To pin down the shear strain between [0001] and [1-100] at which CaTiTeO2 (P3m1) had a mean nearest-neighbour distance of 2.2163 Å, within 0.0004 Å, a series of PBE runs was made in the unnamed plane-wave code. Only a fixed set of settings was available for the simulations: 0, +2.25, +4.5 and +6.75 %.

At 0 %, the starting point, the result was 2.2195 Å.

Since the first run, at one end of the settings, had landed too high, the remaining candidates all lay on one side of it. The calculation at +2.25 % followed and returned 2.2165 Å. That was close enough to 2.2163 Å, and the search ended after two runs.